Candidates are calculated one after another until one has a band gap of 0.645 eV, within 0.100 eV. The pool holds 11 crystals of space group P-3m1. The method is HSE03 in VASP. The crystal structures had been relaxed beforehand with PBEsol. The table gives the known mean atomic mass for every candidate.

| candidate | mean atomic mass (u) |
|---|---|
| SiGe | 50.36 |
| AlGa2N3 | 34.74 |
| ZnSn5O6 | 62.91 |
| MgAl2C2 | 20.46 |
| CaMg2Bi2 | 101.33 |
| CrAuTe2 | 126.04 |
| AlInCu2O4 | 41.61 |
| La2SeO2 | 77.76 |
| CrAgTe2 | 103.77 |
| CrCuTe2 | 92.69 |
| Gd2SeO2 | 85.09 |

Among crystals of space group P-3m1, a higher mean atomic mass mostly goes with a smaller band gap. This rule comes from earlier results. It is used to pick the next candidate. The first candidate is ZnSn5O6. Its band gap comes out as 0.000 eV. A result that is too low calls for a lower mean atomic mass. The candidate AlInCu2O4 has 41.61 u. It yields 1.801 eV. The last two results, joined by a straight line, suggest a mean atomic mass of about 55.28 u. Among those left, SiGe (50.36 u) is closest, and it gives 0.616 eV. This crystal is the one that was looked for.